Which of 13 crystals that contain titanium attains a mean nearest-neighbour distance of 2.585 Å, within a tolerance of 0.020 Å? Candidates are calculated in turn, at the PBE+D3(BJ) level in GPAW. For each candidate, the mean atomic mass is available beforehand, as shown below.

```
candidate,mean atomic mass (u)
TiBr2F2 (Cmmm),49.1
ZrHf2TiTe8 (P2/m),126.4
TiSeS (P6_3mc),53.0
TiSnS4 (P2/m),49.1
Ti2ReWS8 (P-6m2),60.2
TiO2 (CdI2 type),26.6
TiTaSe4 (P-3m1),90.8
Hf3TiSe5S3 (P3m1),89.5
TiAsCl (P3m1),52.7
TiMo3Se8 (Pmm2),80.6
Hf2Ti2Br3N4Cl (Pm),65.3
Ti2W2Se5S3 (P3m1),79.5
Ti2Re2SeS7 (P3m1),64.3
```

Which candidate to try is decided with reference to crystals that contain titanium, for which earlier work shows that a higher mean atomic mass is mostly accompanied by a larger mean nearest-neighbour distance.

The first candidate is TiBr2F2, whose mean nearest-neighbour distance comes out at 2.134 Å.

The value lies below the target, and TiTaSe4, whose mean atomic mass of 90.8 u is higher, is tried next. The result is 2.577 Å.

The result agrees with the target of 2.585 Å to within the tolerance, so this crystal is the one required.